The aim is to find the strain along [0001] under uniaxial stress at which Li2HfWO6 (R3) has an effective hole mass of 2.15 mₑ, within 0.02 mₑ. Each run is a PBE calculation in VASP. The search is limited to the settings 0, +1.2, +2.4 and +3.6 %, since runs are possible there and nowhere else.

Starting at +2.4 %, the calculation gives 2.01 mₑ. The result is too low, but a single run does not show the direction. The next run, at +3.6 %, gives 1.95 mₑ.

A straight line through the last two runs reaches the target at about -0.4 %. The nearest available setting is 0 %, which gives 2.36 mₑ. The target is enclosed by the runs at 0 % and +2.4 %. The next run, at +1.2 %, lies between them and gives 2.14 mₑ. That lies within the tolerance around the target of 2.15 mₑ. The search stops here.